The aim is to find, among 14 crystals that contain cadmium, one with a minimum direct gap of 1.3 eV to within 0.2 eV. Candidates are calculated one after another using r2SCAN in GPAW.

For each candidate, the mean nearest-neighbour distance is known from earlier calculations and is given here.

| candidate | structure | mean nearest-neighbour distance (Å) |
|---|---|---|
| NaCdSb | P4/nmm | 3.03 |
| CdTe | P6_422 | 2.86 |
| ScCdS2Cl | P2/m | 2.56 |
| RbKCd2F6 | Fm-3m | 2.38 |
| Mg5CdO6 | P4/mmm | 2.09 |
| LiAlCd2Te4 | I-42m | 2.70 |
| KCdF3 | cubic perovskite | 2.37 |
| CdHgTeS | Pmm2 | 2.65 |
| In2CdS4 | I-4 | 2.49 |
| LiCdCl3 | cubic perovskite | 2.79 |
| HgCdSe2 | P-4m2 | 2.66 |
| Tl2CdGeTe4 | I-42m | 2.88 |
| CdTe | zinc blende | 2.83 |
| CsCdF3 | cubic perovskite | 2.42 |

Earlier results for crystals that contain cadmium show that those with a larger mean nearest-neighbour distance mostly have a smaller minimum direct gap, and this guides the choice.

Calculation begins with RbKCd2F6, which gives 3.8 eV. The value is above the target. Moving to a larger mean nearest-neighbour distance, the search turns to LiAlCd2Te4 (2.70 Å), which gives 2.1 eV. Joining the last two results by a straight line gives a mean nearest-neighbour distance of roughly 2.85 Å for the target. With a mean nearest-neighbour distance of 2.86 Å, CdTe (P6_422) is the closest of those left, and its result is 0.7 eV. A linear estimate puts the target at a mean nearest-neighbour distance of about 2.79 Å. Of the remaining crystals, LiCdCl3 is nearest, at 2.79 Å, and it yields 3.5 eV. According to a linear estimate from the last two results, the target corresponds to a mean nearest-neighbour distance of about 2.84 Å. The nearest remaining candidate is CdTe (zinc blende), at 2.83 Å, which yields 1.2 eV. Since its value falls within the tolerance, this crystal is the one sought.